# Which biaxial strain in the (110) plane brings CaHfTiPbO6 (I-4) to the set density

For CaHfTiPbO6 (I-4), the biaxial strain in the (110) plane is varied until the density is 7.51 g/cm³ within 0.02 g/cm³. Each run is a PBE calculation in GPAW. Possible settings: -2, -1, 0, +1 and +2 % only.

Run one is at 0 % and gives 7.36 g/cm³. Stretching a crystal usually lowers its density. With the current value too low, that points to −2 %, which gives 7.55 g/cm³. Target bracketed by −2 % and 0 %. Next run at −1 %, between them: 7.45 g/cm³. No setting meets the target of 7.51 g/cm³. The results of −2 % and −1 %, neighbouring settings, lie on either side of it, but neither is within the tolerance. Closest is −2 %, with 7.55 g/cm³. A straight line between the two results reaches 7.51 g/cm³ at about −1.6 %.